We look for the share of P replaced by Sb at which Al5AsP4 (I-4) has a Young's modulus of 90 GPa (to within 2 GPa), using MACE-MPA-0 in MACE 0.3.16. Runs can be performed at 25, 50, 75 and 100 %, but not at any intermediate setting.

The first calculation, at 75 %, yields 77 GPa. Too low so far. To see which way to move, we add a run at 100 %, giving 68 GPa. A linear estimate from the last two results points to about 39 %, so we run at 50 % and obtain 89 GPa. This is within the tolerance, so the search ends here after three runs.